### Finding the biaxial strain in the (001) plane that gives Sr2SeSO2 (Cc) the mean nearest-neighbour distance we want

So, for Sr2SeSO2 (Cc): which biaxial strain in the (001) plane brings its mean nearest-neighbour distance to 2.060 Å, to within 0.001 Å? We'll work it out with PBE+D4, using CP2K. We can only run it at 0, +1, +2 and +3 %, so those are the settings to pick from.

At +2 %, the result is 2.058 Å.

The value so far is too low, and we know that stretching a crystal usually moves its atoms apart. That points us to +3 %, which gives 2.060 Å. This result meets the target within the tolerance, and with two runs made, we're finished.